Using PBE in GPAW 26.7.0, I calculate the band gap of one candidate at a time until one of 16 crystals that contain magnesium reaches 2.522 eV, within 0.100 eV.

For each candidate, the formation energy is known from earlier calculations and is given here.

```
candidate      structure  formation energy (eV/atom)
MgZnTe2             Cmmm                       -0.62
Mg2Zn2H5F3            Cm                       -1.07
SrMgZnN2            P2/c                       -0.47
Mg3ZnF8             C2/m                       -3.21
MgZn2        cubic Laves                       -0.13
MgZn2           P6_3/mmc                       -0.13
CaMgZn2O4          P-42m                       -2.01
MgHgSe2             P3m1                       -0.74
MgAg2               C2/m                       -0.14
Mg2HgTe2Se         I-4m2                       -0.75
LiMgSn      half-Heusler                       -0.11
MgAg4Sn            F-43m                       -0.05
LiMgBi      half-Heusler                       -0.27
Sr3MgPtO6           R-3c                       -2.23
MgZn6CdS8          P-42m                       -0.87
MgSe           NiAs type                       -1.24
```

Among crystals that contain magnesium, a higher formation energy mostly goes with a smaller band gap, as earlier results show. This tells me which candidate to try. I start with MgAg2, whose band gap comes out as 0.000 eV. To bring the value up, I go to a crystal with a lower formation energy: CaMgZn2O4 (-2.01 eV/atom). It gives 1.860 eV. Too low, so the next candidate should have a lower formation energy. I pick Sr3MgPtO6, with -2.23 eV/atom, which gives 2.592 eV. With this crystal I have found the one with 2.522 eV, after three runs in all.